The question addressed here is what biaxial strain in its plane gives HfTiAs2Br2 (single layer) a minimum direct gap of 1.51 eV, to within 0.01 eV. Each step is a calculation with PBE, carried out in VASP. The available settings are limited to 0, +1, +2 and +4 %.

The first run, at 0 %, gives 1.30 eV. An undershoot at the very first run, which used the outermost setting, leaves a single direction open. Moving one step in that direction, to +2 %, gives 1.43 eV. A straight line through the last two runs reaches the target at about +3.2 %. The nearest available setting is +4 %, which gives 1.51 eV. This meets the target within the tolerance, and the search finished after three runs.